Let's find, for Ba2TiSnO6 (Fm-3m), the strain along [001] under uniaxial stress at which the uniaxial stress is −4.4 GPa, allowing 0.4 GPa either way. The calculations are done with MACE-MPA-0 in MACE 0.3.16. Our options for the calculation are -2, -1, +1 and +2 %. Any answer has to be one of these.

Our first run is at +2 %, and it returns 3.8 GPa. So far the result is too high. We know that more stretching needs more tensile stress. That points us to +1 %, which comes out at 2.0 GPa. If the change were linear, the target would be at about −2.6 %. Nearest to that is −2 %, and the run there gives −4.7 GPa. Close enough to −4.4 GPa, and the search ends after three runs.

To keep track, the table below lists every run in the order we made them.

```
strain (%)  uniaxial stress (GPa)
2                             3.8
1                             2.0
−2                           −4.7
```